Search over pressure for a chosen density of states near the Fermi level of Pt (fcc)

The aim is to find the pressure that brings the density of states near the Fermi level of Pt (fcc) to 1.72 states/eV per atom, with a tolerance of 0.01 states/eV per atom. Runs were done with PBEsol in the unnamed plane-wave code. It should be kept in mind that calculations are possible at 0, 5, 10 and 20 GPa and at no other settings.

The first run, at 0 GPa, gives 1.76 states/eV per atom. 5 GPa was taken next, giving 1.72 states/eV per atom. This follows because the first run, made at an extreme setting, was too high, so only settings on one side were left. The result is close enough to the target of 1.72 states/eV per atom, and two runs were needed in total.